How I found the pressure for a chosen volume per atom in Ge2C (P3m1)

At what pressure does Ge2C (P3m1) reach a volume per atom of 14.59 Å³, within 0.04 Å³? I worked it out with MACE-MPA-0 calculations in MACE 0.3.16. Keep in mind that I can only compute at 0, 2, 4 and 6 GPa.

First I tried 2 GPa. That gives 14.95 Å³. At this point the value is too high. Since pressure lowers the volume per atom, I moved to 6 GPa, which gave 14.51 Å³.

The target lies between the results at 2 GPa and 6 GPa, so I tried 4 GPa, which is in between. It gives 14.72 Å³. Between the neighbouring settings 4 GPa and 6 GPa, the result crosses 14.59 Å³, yet both miss the tolerance. The best I have is 6 GPa, at 14.51 Å³. If you draw a straight line between the two, it reaches 14.59 Å³ at about 5.2 GPa.

If it helps, all the runs mentioned above are collected below, oldest first.

```
pressure (GPa)  volume per atom (Å³)
2                              14.95
6                              14.51
4                              14.72
```